The task is to locate the strain along [100] under uniaxial stress at which Mg4SiGe (P4/mmm) reaches a transverse strain of -0.22 %, with a tolerance of 0.06 %. Calculations were done with PBE in VASP. Runs are available only at -3, -1.5, +1.5 and +3 %.

First, at +3 %: -0.54 %. At this stage the value is too low. Given that a crystal that is stretched in one direction usually shrinks across it, -1.5 % is the setting to try. It returns 0.28 %.

From the last two points, a linear estimate places the target at about +1.2 %. The run at +1.5 %, the closest setting, returns -0.24 %. Since this is within tolerance, the search ends after three runs.